**Matching a desired band gap within a set of crystals that contain nitrogen**

Our question is which of 11 crystals that contain nitrogen has a band gap equal to 5.95 eV, within a tolerance of 0.20 eV. We answer it by calculating one candidate at a time, with HSE06 in the unnamed plane-wave code.

The following table lists the known mean atomic mass of each crystal.

| candidate | structure | mean atomic mass (u) |
|---|---|---|
| LaN | zinc blende | 76 |
| InN | wurtzite | 64 |
| LaN | CsCl type | 76 |
| GaAlN2 | R3m | 31 |
| NH4Br | P-43m | 16 |
| NH4I | P4/nmm | 24 |
| KCSN | Pbcm | 24 |
| GaN | wurtzite | 42 |
| LaN | rock salt | 76 |
| BN | zinc blende | 12 |
| AlN | rock salt | 20 |

Within crystals that contain nitrogen, earlier results show that the band gap is mostly smaller when the mean atomic mass is higher. This observation guides the choice that follows.

Our starting candidate is InN, whose band gap is found to be 0.71 eV. Since the value is too low, the next candidate should have a lower mean atomic mass. We take BN (12 u) and find 5.81 eV. Since the value lies within the tolerance, this is the crystal we set out to find. In total the search required two runs.